The question is which pressure brings the lattice parameter a of AlB3N4 (Pmm2) to 2.6182 Å, within 0.0010 Å. It is answered with PBE+D3(BJ) in Quantum ESPRESSO. The data set covers 0, 2, 4 and 8 GPa and no other settings.

Run 1 is at 2 GPa. The result is 2.6336 Å.

The last value was too high. It is known that pressure usually shortens the lattice parameters. The next run therefore uses 4 GPa, and the result is 2.6281 Å.

A straight line through the last two runs reaches the target at about 7.6 GPa. The nearest available setting is 8 GPa. It gives 2.6181 Å.

The result is within the tolerance, so no further run is needed.

Below is the full list of runs, in the order they were made.

```
pressure (GPa)	a (Å)
2	2.6336
4	2.6281
8	2.6181
```